### On the biaxial strain in the (001) plane required for a given volume per atom in Si5GeN8 (Pm)

At which biaxial strain in the (001) plane does the volume per atom of Si5GeN8 (Pm) reach 10.530 Å³, within 0.030 Å³? This was determined by MACE-MPA-0+D3(BJ) calculations in MACE. The setting may take the values -2, -1, 0, +1 and +2 % and no others.

The search begins at 0 %, where the result is 10.726 Å³. So far the value is too high. It is known that stretching a crystal usually gives it more volume. The search therefore continues with -2 %, and the result is 10.454 Å³. A straight line through the last two runs reaches the target at about -1.4 %. The nearest available setting, -1 %, gives 10.591 Å³. Between the adjacent settings -2 % and -1 %, the results bracket the target of 10.530 Å³, yet both lie outside the tolerance. The best available choice is therefore -1 %, which gives 10.591 Å³. By linear interpolation, the target corresponds to about -1.4 %.